Screening crystals with the half-Heusler structure for a specified band gap

Among 11 crystals with the half-Heusler structure, a band gap of 2.14 eV, within 0.08 eV, is sought. Each candidate is calculated in turn with PW91 in FLEUR. The structures used here were relaxed with PBEsol in advance. The mean atomic mass of each candidate is already known:

\begin{tabular}{lr}
\hline
candidate & mean atomic mass (u) \\
\hline
KNaTe & 63.2 \\
MgNiBi & 97.3 \\
MgCuBi & 98.9 \\
RbNaTe & 78.7 \\
ScPdSb & 91.0 \\
MnPtSn & 122.9 \\
MgMnBi & 96.1 \\
LiZnP & 34.4 \\
ZrPtGe & 119.6 \\
ScPtSb & 120.6 \\
HfCoSi & 88.5 \\
\hline
\end{tabular}

Among crystals with the half-Heusler structure, those with a higher mean atomic mass have mostly had a smaller band gap in earlier results, and the search uses this.

1. The search starts with RbNaTe, which gives 1.99 eV.
2. The value falls short of the target, so the next candidate has a lower mean atomic mass. KNaTe, at 63.2 u, gives 2.14 eV.

This is within the tolerance, and the search stops at this crystal after two runs.